Search among crystals of three elements for a given minimum direct gap

Target minimum direct gap: 1.8 eV, within 0.2 eV. Candidates: 13 crystals of three elements. Calculated one by one, WC, SIESTA 5.4.2.

Known from earlier runs: the formation energy of each candidate. See the table.

| candidate | structure | formation energy (eV/atom) |
|---|---|---|
| MgZnSe2 | Pmn2_1 | -0.927 |
| Y3AlN4 | R-3m | -1.828 |
| ScTaO4 | Cmmm | -3.394 |
| Sc2GaN3 | I4/mmm | -1.659 |
| NbTlF8 | Amm2 | -2.583 |
| K3BrCl2 | Immm | -2.073 |
| TiZnO3 | R-3 | -2.588 |
| Ge3Te2S | P-3m1 | -0.169 |
| LiAlO2 | P4_12_12 | -2.761 |
| BaAg2Se2 | I4/mmm | -0.961 |
| Al2SbP | P3m1 | -0.276 |
| TaNbN2 | Cm | -1.533 |
| MgSiO3 | R32 | -2.745 |

We pick using a trend seen before in crystals of three elements. Those with a higher formation energy mostly have a smaller minimum direct gap. The trend is not assumed beyond crystals of three elements.

Began with MgSiO3, which gives 5.1 eV.

Over target, so higher formation energy next. Candidate MgZnSe2, formation energy -0.927 eV/atom. Result: 1.9 eV.

Result for MgZnSe2 is 1.9 eV, close enough to 1.8 eV. Search ends after two runs.